# Finding a crystal with a wanted density among crystals that contain tantalum

The aim is to find, among 15 crystals that contain tantalum, one with a density of 10.39 g/cm³ (tolerance 0.50 g/cm³). Each candidate is calculated in turn with PBE in the unnamed plane-wave code.

The mean atomic mass is already known for all candidates:

```
candidate   structure  mean atomic mass (u)
TaAl3O         P6/mmm                  55.6
Sc2Ta          P6/mmm                  90.3
K3TaO3            R3m                  49.5
TaSi2            R-3m                  79.0
TaAs         wurtzite                 127.9
TaAu2        I4_1/amd                 191.6
TaRu           P4/mmm                 141.0
TaN              P3m1                  97.5
TaPTe          P4/mmm                 113.2
Ta3PbO         P4/mmm                 153.2
TaTl           P6/mmm                 192.7
BaTa2Tl3       P6/mmm                 185.4
TaAl2N3        P6/mmm                  46.2
Ta2Au          I4/mcm                 186.3
Ta10NbAl4W         P1                 137.1
```

Earlier results show that, for crystals that contain tantalum, the density is mostly higher when the mean atomic mass is higher. This guides which candidate comes next.

The search begins with Ta2Au, at 16.78 g/cm³.

Too high. Next is TaN, with the lower mean atomic mass of 97.5 u, giving 7.52 g/cm³.

The last two results, joined by a straight line, suggest a mean atomic mass of roughly 125.0 u. The remaining candidate nearest to it, TaAs at 127.9 u, yields 10.31 g/cm³.

This lies close enough to the target of 10.39 g/cm³, which makes this crystal the answer.